# Zr2InC (P6_3/mmc) and the thickness of a film with (10-10) faces needed for a target density of states near the Fermi level

To find where the density of states near the Fermi level of Zr2InC (P6_3/mmc) comes to 0.9 states/eV per atom, within 0.1 states/eV per atom, we vary the thickness of a film with (10-10) faces and calculate each setting with PBEsol in the unnamed code. We can compute the crystal only at 5.8, 8.7, 11.5 and 14.4 Å.

A first calculation at 8.7 Å yields 0.7 states/eV per atom. That is too low, and one run does not show which way to go, so we try 5.8 Å. It gives 0.9 states/eV per atom. This result lies close enough to the target of 0.9 states/eV per atom, and the search ends after two runs.